**A survey of sheets that contain tellurium for a target minimum direct gap**

The question is which of 14 sheets that contain tellurium has a minimum direct gap of 0.78 eV, to within 0.04 eV. The minimum direct gap is calculated for one candidate at a time with GPAW 26.7.0 at the PBE+D3(BJ) level.

The table below lists the mean nearest-neighbour distance of each candidate, taken from calculations carried out previously.

```
candidate                        form  mean nearest-neighbour distance (Å)
GaTlTeSe                 single layer                               2.6703
BiSbTe2S         parallel, Te over Te                               2.9240
WTeSe             parallel, Te over W                               2.6032
Bi2Sb4Te6Se3             single layer                               2.9802
Mo3TeSe4S                single layer                               2.5054
InTe          turned 180°, Te over Te                               2.8147
Bi2Te2Se      turned 180°, Te over Bi                               3.0487
Ga3TeSe2                     2 layers                               2.4957
Ga6TeSe5                 single layer                               2.4829
BiSbTe3          parallel, Te over Te                               3.0463
SbAsTe2Se                    2 layers                               2.8773
InSbTe2S                     2 layers                               2.8434
Sn4TeSe4S3                   2 layers                               2.6711
BiTeCl                       2 layers                               2.9674
```

Earlier results for sheets that contain tellurium show that those with a larger mean nearest-neighbour distance mostly have a smaller minimum direct gap, and this guides the choice of candidate.

For GaTlTeSe, the first crystal calculated, the minimum direct gap is 1.35 eV.

The value lies above the target, and Bi2Sb4Te6Se3, whose mean nearest-neighbour distance of 2.9802 Å is larger, is tried next. The result is 1.03 eV.

Being too high, the result points towards a larger mean nearest-neighbour distance. The choice falls on Bi2Te2Se (3.0487 Å), which gives 0.63 eV.

On a linear estimate from the last two results, the target corresponds to a mean nearest-neighbour distance of roughly 3.0230 Å. The closest remaining candidate is BiSbTe3, at 3.0463 Å, which yields 0.80 eV.

The target of 0.78 eV is matched to within the tolerance, and the search among the crystals stops here.